Task: find which of 12 films that contain manganese has a net spin moment per atom of 0.75 μB, within 0.05 μB. The net spin moment per atom is calculated for one candidate at a time with LDA in SIESTA. The crystal structures were relaxed with PBEsol beforehand. Starting point: density of states near the Fermi level per candidate, from earlier calculations.

```
candidate	crystal structure	film	DOS within 0.2 eV of the Fermi level (states/eV per atom)
NaMnSb(100)	P4/nmm	10.8 Å	0.8
MnCoAs(100)	Pmm2	8.8 Å	1.0
MnSi(001)	P2_13	8.9 Å	0.7
MnAlGe(001)	P4/nmm	5.8 Å	0.6
MnFe2Ni3(001)	P2/m	18.2 Å	1.2
MnCoMoB4(001)	–	12 Å, Mn at the surface	0.5
Li4VMnO4F2(100)	–	9 Å, Mn at the surface	0.3
MnCoP(010)	Pnma	6.8 Å	0.7
MnCoNiPt(110)	Pmm2	8.5 Å	1.3
MnFeNiPd(110)	Pmm2	4.3 Å	0.9
MnFe2(001)	Fmmm	11.9 Å	1.3
MnAlNi2(110)	Heusler	4.0 Å	0.7
```

The choice of candidates follows a trend seen earlier for films that contain manganese. Where the density of states near the Fermi level is higher, the net spin moment per atom is mostly larger as well.

The search begins with MnCoP(010), for which the result is 0.94 μB. This is too high, so a crystal with a lower density of states near the Fermi level is next: MnAlGe(001), with 0.6 states/eV per atom. It gives 0.73 μB. This crystal meets the target, and no further candidates need to be checked.